**Matching a wanted electron affinity within a set of films with (110) faces**

This search looks among 13 films with (110) faces for one with an electron affinity of 4.480 eV, within 0.090 eV. Candidates are calculated one by one with PW91 in VASP 6.6.1. The crystal structures were relaxed beforehand with another method, PBEsol. Earlier calculations give the band gap of each candidate. The table lists these values.

| candidate | crystal structure | film | band gap (eV) |
|---|---|---|---|
| Al5Ga2N7(110) | – | 11 Å, Ga at the surface | 2.447 |
| TiTaO4(110) | I4_1md | 9.5 Å | 0.169 |
| Si3GeC2(110) | C222_1 | 9.1 Å | 0.441 |
| InAlN2(110) | I-42d | 5.0 Å | 0.733 |
| ZnTe(110) | zinc blende | 19.3 Å | 1.593 |
| Sc2Al5N7(110) | – | 11 Å, Sc at the surface | 1.563 |
| InAs(110) | zinc blende | 10.8 Å | 0.666 |
| AlN(110) | – | 11 Å, Al at the surface | 2.597 |
| SrTe(110) | rock salt | 4.7 Å | 2.291 |
| Al5B2N7(110) | – | 11 Å, B at the surface | 1.301 |
| CuBr(110) | zinc blende | 15.8 Å | 0.942 |
| HfSiO4(110) | I4_1/amd | 7.0 Å | 4.330 |
| ZrSiO4(110) | F-43m | 11.7 Å | 1.049 |

For films with (110) faces, earlier results link the band gap and the electron affinity. A larger band gap mostly means a smaller electron affinity. The choice of candidates follows this rule.

For SrTe(110), the first candidate, the calculated electron affinity is 2.370 eV.

Since the value is too low, we move to a smaller band gap. The candidate is TiTaO4(110) (0.169 eV), which gives 4.527 eV.

This matches the target of 4.480 eV. The search stops with this crystal.